### AlN (wurtzite): reaching a target in-plane stress by varying the biaxial strain in the (0001) plane

The question here is at which biaxial strain in the (0001) plane the in-plane stress of AlN (wurtzite) comes to 3.8 GPa, to within 0.9 GPa. Calculations with PET-MAD-S 1.6+D3(BJ) in UPET 0.3.1 are used to find it. Calculations can be run only at the settings -2, -1, +1 and +2 %.

We start with -1 % and obtain -4.7 GPa. We know that more stretching needs more tensile stress. With the current value too low, this points to +1 % as the next setting, and the run there gives 4.3 GPa. With this, the target of 3.8 GPa is met within the tolerance, and we stop.